## Search over pressure for a chosen volume per atom of YTaO4 (P-4m2)

This search looks for the pressure that brings the volume per atom of YTaO4 (P-4m2) to 10.997 Å³, to within 0.030 Å³, using SevenNet-0 calculations in SevenNet 0.13.0. Runs are available only at the following settings: 0, 2.5, 5, 7.5 and 10 GPa.

Starting at 0 GPa, the run returns 11.607 Å³. 2.5 GPa is chosen next because the value is too high and pressure lowers the volume per atom. The calculation returns 11.433 Å³.

Not far enough yet, so the search continues in the same direction to 5 GPa, which gives 11.273 Å³. The linear estimate from the last two runs is about 9.3 GPa. The run at 10 GPa, the closest available setting, gives 10.980 Å³. The run at 10 GPa, with 10.980 Å³, meets the target of 10.997 Å³. In total the search needed four runs.